We have 14 crystals that contain mercury and want one whose transverse speed of sound is 1.67 km/s, give or take 0.03 km/s. We calculate the transverse speed of sound for one candidate after another with MACE-MPA-0 in MACE. From earlier calculations we already have the mean nearest-neighbour distance of each candidate, and we put them in a table.

| candidate | structure | mean nearest-neighbour distance (Å) |
|---|---|---|
| Li2MgHg | P4/mmm | 2.96 |
| MgHgO2 | P3m1 | 2.08 |
| CsYHgS3 | Cmcm | 2.75 |
| Zn3Hg2Se4S | R3m | 2.49 |
| CdHgSeS | P3m1 | 2.62 |
| Cd4HgS5 | R3m | 2.57 |
| Cd2Hg2TeS3 | P3m1 | 2.63 |
| HgTe | zinc blende | 2.89 |
| ZnHgTeS | P-4m2 | 2.57 |
| Ag4Hg4Pd | I4/mmm | 2.88 |
| BaSr3Hg2Bi4 | Cm | 3.18 |
| Mg2HgTe2Se | I-4m2 | 2.74 |
| Cd4Hg2Te5S | P3m1 | 2.80 |
| Zn2Hg2SeS3 | R3m | 2.43 |

If we look at earlier results for crystals that contain mercury, a larger mean nearest-neighbour distance mostly comes with a lower transverse speed of sound. We choose the next candidate with that in mind.

The first candidate is Ag4Hg4Pd, which gives 0.99 km/s. Too low. We move to a smaller mean nearest-neighbour distance and take Zn2Hg2SeS3, whose mean nearest-neighbour distance is 2.43 Å. It gives 1.83 km/s. If we draw a straight line through the last two points, the target sits near a mean nearest-neighbour distance of 2.52 Å. The closest remaining candidate is Zn3Hg2Se4S, at 2.49 Å, and it gives 1.77 km/s. The result is above the target, so we go for a larger mean nearest-neighbour distance. With CdHgSeS, at 2.62 Å, we get 1.50 km/s. That lands too low. We choose Cd4HgS5, which has a smaller mean nearest-neighbour distance of 2.57 Å, and get 1.68 km/s. That is the one we want, so we stop the search after five runs.